**Search over share of Ru replaced by Ag for a target lattice parameter c of Ru6WMo (P-6m2)**

Calculations with SevenNet-l3i5 in SevenNet are used to find the share of Ru replaced by Ag at which the lattice parameter c of Ru6WMo (P-6m2) comes to 4.4053 Å, within 0.0010 Å. The runs are limited to 0, 5.56, 8.33 and 16.67 %, and no other settings can be calculated.

A first run was made at 5.56 %, giving 4.3892 Å. The result is too low. Since one run does not show which way to go, a second run was made at 16.67 %, giving 4.4059 Å. This agrees with the target of 4.4053 Å within the tolerance. The search is therefore completed, after two runs.